Which of 12 crystals that contain oxygen has a density of 8.653 g/cm³, within 0.200 g/cm³? We calculate the density for one candidate at a time, with PBEsol in VASP. Here are the candidates with their mean atomic mass, which is already known.

```
candidate           mean atomic mass (u)
Si2GeSnO8 (Cmm2)                    31.3
KHf2BiO6 (I-42m)                    70.1
ZnCdWO4 (Pmc2_1)                    60.8
Na3AuO (Pm-3m)                      56.4
BaYCuRuO5 (P4mm)                    52.3
LaIn2BiO6 (Pmn2_1)                  67.4
SiSnPb2O8 (P2)                      57.4
Ba2CrNiO6 (P4/mmm)                  48.1
NaCO2 (P2_1/c)                      16.7
MgZnCdO3 (P1)                       41.7
Rb2CdSeSO6 (R3m)                    44.6
Ba3HfTi2O9 (Cm)                     55.3
```

Earlier results for crystals that contain oxygen show a pattern. Those with a higher mean atomic mass mostly have a higher density. This guides the choice of the next candidate.

The search begins with NaCO2. The calculation gives 2.347 g/cm³.

Too low. LaIn2BiO6 has a higher mean atomic mass, namely 67.4 u, so it comes next. It gives 8.105 g/cm³.

That is too low. So the next crystal should have a higher mean atomic mass. We pick KHf2BiO6, with 70.1 u. It gives 8.760 g/cm³.

The result is within the tolerance of the target value. This crystal is the answer.